We have 9 crystals of four elements and want one with a volume per atom of 45.659 Å³, give or take 0.500 Å³. The volume per atom is calculated with MACE-MPA-0, using MACE, for one crystal at a time. To guide the search we use the mean atomic mass, already known for each candidate and listed below.

```
candidate,mean atomic mass (u)
Gd4BiSbO4 (Pmmn),102.4
ZrSi3Ge2N8 (C2/m),30.9
MgZn2CdSe4 (P3m1),72.9
Rb2KInF6 (Fm-3m),43.9
Ga5Sb2AsN2 (C2),69.5
NiCuAgSn (Pm),87.2
LiBe2SiGe (P4/nmm),25.1
ScHfAlGa (Imma),80.0
K2HgSnI6 (P4/mmm),115.9
```

Earlier results for crystals of four elements show that those with a higher mean atomic mass mostly have a larger volume per atom. We use this to guide the choice.

Our first calculation is for NiCuAgSn, with a result of 15.581 Å³.

That is too low, so we turn to a crystal with a higher mean atomic mass: K2HgSnI6, with 115.9 u. It gives 45.983 Å³.

So this crystal fits the target within the tolerance, and we stop here.